# The pressure at which GaAs (wurtzite) attains a prescribed change in volume per atom

The aim is to determine the pressure at which the change in volume per atom of GaAs (wurtzite) reaches -2.8 % to within 0.3 %. The question is addressed through calculations with GFN1-xTB in tblite. Runs were possible at 1.5, 3, 4.5 and 6 GPa only, and the discussion below is confined to these settings.

At 4.5 GPa, the initial calculation yields a value of -6.7 %.

As the value falls short of the target and the direction of change is not yet known, a second run is carried out at 1.5 GPa. It gives -2.7 %.

With this result, the target of -2.8 % is met within the tolerance, and the search concludes after two runs.